### Finding the biaxial strain in the (100) plane that gave GaCuSeS (Cc) a set in-plane stress

Aim of this series: the biaxial strain in the (100) plane giving GaCuSeS (Cc) an in-plane stress of -3.3 GPa within 0.3 GPa, found from runs with PBE in GPAW. Only the settings -2.4, -1.2, +1.2 and +2.4 % were available for runs.

A first calculation at -1.2 % gave -1.7 GPa.

Since the value was too high and more stretching needs more tensile stress, the setting was moved to -2.4 %. That run gave -3.4 GPa.

That met the target within the tolerance. The search was closed after two runs.

For exactly -3.3 GPa, interpolation between the runs gave a setting of about -2.33 %.